### Looking through crystals that contain carbon for a target minimum direct gap

This search goes through 10 crystals that contain carbon, calculating one minimum direct gap at a time with PBEsol+D3(BJ) in GPAW 26.7.0, until one comes within 0.100 eV of 0.871 eV.

From earlier calculations, the candidates have the following values of mean nearest-neighbour distance.

```
candidate             mean nearest-neighbour distance (Å)
SnC (zinc blende)                                  2.1625
LiGaC (half-Heusler)                               2.1381
LiInC (half-Heusler)                               2.2942
GePbC2 (P-4m2)                                     2.0628
GeC (P6_3/mmc)                                     1.8615
GeC (zinc blende)                                  1.9731
SnC (P3m1)                                         2.1614
GeSnC2 (P-4m2)                                     2.0367
SiC (zinc blende)                                  1.8803
GeC (wurtzite)                                     1.9697
```

In earlier results for crystals that contain carbon, the mean nearest-neighbour distance and the minimum direct gap mostly move in opposite directions, so a larger mean nearest-neighbour distance points to a smaller minimum direct gap. This guides the choice. The search starts with LiGaC, which gives 1.939 eV. Too high. The next choice is LiInC, with a larger mean nearest-neighbour distance of 2.2942 Å, and it yields 0.274 eV. The value falls short of the target, so we go to a smaller mean nearest-neighbour distance. For SnC (zinc blende) (mean nearest-neighbour distance 2.1625 Å), the result is 0.905 eV. That is close enough to 0.871 eV, and the search among the crystals is complete.